### Among crystals that contain titanium, a crystal with the wanted formation energy

We are looking among 12 crystals that contain titanium for one with a formation energy of -0.14 eV/atom, to within 0.03 eV/atom. Each candidate is calculated separately with PET-OMat-S in UPET.

Before starting, it helps to have the mean nearest-neighbour distance of each candidate at hand. These values come from earlier calculations:

| candidate | mean nearest-neighbour distance (Å) |
|---|---|
| Ti2ZnSi (Pmmm) | 2.743 |
| TiRu4Mo3 (Cmmm) | 2.603 |
| TiAlPt (P6_3/mmc) | 2.615 |
| HfTi3Si4 (Pmc2_1) | 2.506 |
| Ti7NiSi8 (Pm) | 2.469 |
| TiW2CN2 (P-6m2) | 2.171 |
| HfTiC2 (C2/m) | 2.218 |
| Zr2TiWSi4 (Pmm2) | 2.606 |
| TiMo3CN3 (P3m1) | 2.143 |
| TiCr2Ga5 (I4/mmm) | 2.630 |
| Hf3TiZnAu (Cm) | 2.873 |
| TiAlW4 (Cmme) | 2.721 |

A useful guide for crystals that contain titanium: in earlier results, a larger mean nearest-neighbour distance mostly came with a higher formation energy. We choose candidates with this in mind.

We start with TiAlW4, which gives -0.01 eV/atom. That is too high, so next we take a crystal with a smaller mean nearest-neighbour distance: TiCr2Ga5, whose mean nearest-neighbour distance is 2.630 Å. It gives -0.10 eV/atom. A straight line through the last two results puts the target at a mean nearest-neighbour distance of about 2.590 Å. Of the candidates left, TiRu4Mo3 comes nearest (2.603 Å), and it gives -0.14 eV/atom. The result lies within the tolerance, so this crystal is the one we wanted.